# Finding the shear strain between [1-100] and [11-20] that gives GaAgO2 (R-3m) a chosen minimum direct gap

For GaAgO2 (R-3m) I look for the shear strain between [1-100] and [11-20] at which the minimum direct gap comes to 3.051 eV, within 0.008 eV, using G0W0@PBEsol calculations in VASP 6.6.1. Before these calculations, the structures had been relaxed with another method, namely PBEsol. My calculations are limited to the following settings: 0, +2.25, +4.5 and +6.75 %.

I begin at +6.75 %, which gives 2.992 eV. My first run used a setting at one end of the range, and the value came out too low. That leaves settings on one side only, so I try +4.5 % next, which gives 3.033 eV.

That moved in the right direction, though not far enough. The next run is at +2.25 %, further on, and gives 3.074 eV. The target 3.051 eV lies between the results for +2.25 % and +4.5 %, which are neighbouring settings, but neither is close enough. The nearer of the two is +4.5 %, with 3.033 eV. A straight line between them would reach the target at about +3.5 %.